# Search for the strain along [001] under uniaxial stress that gives CsSnI3 (cubic perovskite) a target density

At which strain along [001] under uniaxial stress does the density of CsSnI3 (cubic perovskite) come to 4.27 g/cm³, within 0.01 g/cm³? Calculations with r2SCAN, run in the unnamed plane-wave code, are used to answer this. The available settings are limited to -1.6, -0.8, 0, +0.8 and +1.6 %.

The first run is made at 0 %. Result: 4.32 g/cm³.

The value so far is too high. Since stretching a crystal usually lowers its density, +1.6 % was run next. It gave 4.26 g/cm³.

This is close enough to the target. The search was completed in two runs.

For exactly 4.27 g/cm³, interpolation gives about +1.333 %.